Which of 10 crystals that contain aluminium has an effective hole mass of 0.546 mₑ, to within 0.030 mₑ? We calculate the effective hole mass with PBE in GPAW, one candidate at a time. Before these calculations, the structures were relaxed using PBEsol, which is not the method used for the values here. The minimum direct gap of each candidate is known from earlier calculations and is listed below.

| candidate | structure | minimum direct gap (eV) |
|---|---|---|
| Al7InN8 | P3m1 | 1.46 |
| ZnAl2SnN4 | Pm | 0.82 |
| AlGaInP3 | Cm | 1.70 |
| AlAgAs2P2 | C2 | 1.25 |
| Al7SbAs2P4 | Cm | 0.73 |
| AlGaInSb3 | Cm | 0.35 |
| LaLuAl2O6 | I-42m | 3.90 |
| Al2AsP | R3m | 2.22 |
| Al2B2AsP3 | Amm2 | 0.54 |
| ScAl2InO6 | R3 | 3.59 |

The choice is guided by what earlier results show for crystals that contain aluminium, namely that a larger minimum direct gap mostly comes with a larger effective hole mass. For the first candidate, ScAl2InO6, the calculation gives 1.970 mₑ. To bring the value down, we pick AlGaInSb3, whose minimum direct gap of 0.35 eV is smaller. This yields 0.064 mₑ. Fitting a straight line to the last two results gives a minimum direct gap of about 1.17 eV for the target. The best match left is AlAgAs2P2, with 1.25 eV, and it gives 0.553 mₑ. Since the result lies within the tolerance, this is the crystal sought and no further candidates need checking.